The minimum direct gap of BeCdSeS (P3m1) should reach 0.665 eV within 0.030 eV. The biaxial strain in the (0001) plane is varied to find the point. Method: PBEsol, program: VASP. The choice is limited to -3.6, -2.4, -1.2 and 0 %. Runs at other settings are not possible.

At 0 %, the first calculation gives 1.007 eV.

Run one was at an extreme setting. The value was above the target. Only one direction is left to search. -2.4 % was tried next. Result: 0.684 eV. This is within the tolerance. The search ends here.